For 10 films with (010) faces, the electron affinity is calculated with PBE in GPAW, candidate by candidate, until one reaches 4.211 eV within 0.060 eV.

Earlier calculations give the band gap of each candidate, listed below.

```
candidate            crystal structure                     film  band gap (eV)
Ga4TeSe5(010)                        –  12 Å, Te at the surface           1.17
SiO2(010)                           Cc                    4.4 Å           5.36
AlGa4As5(010)                       Cm                    8.2 Å           1.11
BaI2(010)                         Pnma                   10.9 Å           4.10
GeSn2Te2Se(010)                 P2_1/m                    4.3 Å           0.83
Mg3CdO4(010)                      C2/m                    6.2 Å           0.98
Ga5InAs6(010)                       Cm                    6.2 Å           0.38
Cs3RbNa2Au6Se6(010)                  –  11 Å, Na at the surface           1.43
AlGa2As2P(010)                    Imm2                    4.0 Å           1.87
Na2Bi2TeS3(010)                     Cm                   10.4 Å           0.95
```

In films with (010) faces, the electron affinity is mostly smaller when the band gap is larger, as earlier results show. The search uses this trend to pick candidates. The search starts with Na2Bi2TeS3(010), which gives 3.782 eV. To raise the result, the search moves to a smaller band gap, choosing Ga5InAs6(010) (0.38 eV). Its result is 4.678 eV. From the last two results, a linear estimate puts the target at about 0.68 eV in band gap. Among those left, GeSn2Te2Se(010) is nearest at 0.83 eV, and its result is 3.832 eV. Result of the search: no match. Over three runs, the computed values together with the search rule have placed the expected band gap between 0.38 eV and 0.83 eV, and no untried candidate is in that range. The closest value obtained is 3.832 eV for GeSn2Te2Se(010).